The aim is to find the pressure at which the band gap of AlIn3Cu4O8 (P2/m) reaches 1.01 eV, within 0.01 eV. This is determined with r2SCAN calculations in VASP 6.6.1. Runs are available at 0, 2, 4 and 6 GPa and at no intermediate or further settings.

The first calculation is done at 0 GPa and gives 0.89 eV. The first run used a setting at one end of the available range, and the result was too low. Only settings on one side are therefore left, and 4 GPa was run next. It gave 0.97 eV. A linear estimate from the last two results gives about 6.0 GPa. The closest setting that can be used is 6 GPa, and it gives 1.01 eV. The result is within the tolerance, which ends the search. In total, three runs were needed.